### Search for a target Young's modulus in a set of crystals of space group Fm-3m

Which of 12 crystals of space group Fm-3m has a Young's modulus of 291.1 GPa, within 10.0 GPa? The Young's modulus is calculated for one candidate at a time with PET-OMAD-S in UPET. The table below lists the volume per atom of each candidate, taken from previous calculations.

```
candidate  volume per atom (Å³)
CsRb3                    90.349
NaPF6                    15.225
LiW2O6                   12.514
Sr2CuWS6                 20.642
Cu6AuPd                  12.476
RbKW2O6                  12.240
ZrHf6InN8                11.588
K2TaPO6                  10.477
Sr6SnPbO2                26.573
NaAsF6                   17.143
LaYSn6                   25.888
NaSbF6                   18.788
```

The selection is guided by a trend seen in earlier results for crystals of space group Fm-3m: those with a larger volume per atom tend to have a lower Young's modulus. The search starts with K2TaPO6, and the result is 372.6 GPa. The value lies above the target. Moving to a larger volume per atom, the next choice is Sr2CuWS6 (volume per atom: 20.642 Å³), with the result 29.6 GPa. A linear estimate places the target at a volume per atom of about 12.892 Å³. The closest remaining choice, LiW2O6 with 12.514 Å³, returns 294.7 GPa. Since the value is sufficiently close to the target of 291.1 GPa, this is the crystal that was being looked for. The search required three runs.